One at a time, candidates from 14 crystals of space group P4mm that contain ruthenium are calculated with MACE-MPA-0 in MACE until one shows a transverse speed of sound of 3.30 km/s, within 0.06 km/s. Previous calculations provide the mean nearest-neighbour distance for all candidates.

| candidate | mean nearest-neighbour distance (Å) |
|---|---|
| HfTaNbRu3 | 2.74 |
| TiCuAgRu | 2.61 |
| NbAlNiRu | 2.59 |
| TaCo3Ru3Mo | 2.62 |
| TiTaNbRu3 | 2.68 |
| Al3CoNiRu | 2.51 |
| NiPtRu2 | 2.63 |
| TiCo3Ru3Mo | 2.57 |
| CoNiPtRu | 2.59 |
| ZrTaNbRu3 | 2.74 |
| TiAlNiRu | 2.57 |
| AlCoRuGe | 2.52 |
| Al3NiIrRu | 2.55 |
| Al2NiCuRu2 | 2.54 |

Earlier results for crystals of space group P4mm that contain ruthenium show that those with a larger mean nearest-neighbour distance mostly have a lower transverse speed of sound. This relation guides the choice among the candidates.

The first candidate is TiCuAgRu, whose transverse speed of sound comes out as 1.88 km/s.

The value falls short of the target, so the search moves to a smaller mean nearest-neighbour distance, taking Al3CoNiRu (2.51 Å). Its result is 3.89 km/s.

A linear estimate from the last two results places the target near a mean nearest-neighbour distance of 2.54 Å. The closest remaining candidate is Al2NiCuRu2, at 2.54 Å, which yields 3.32 km/s.

With this result the search is complete after three runs, and this crystal is the one sought.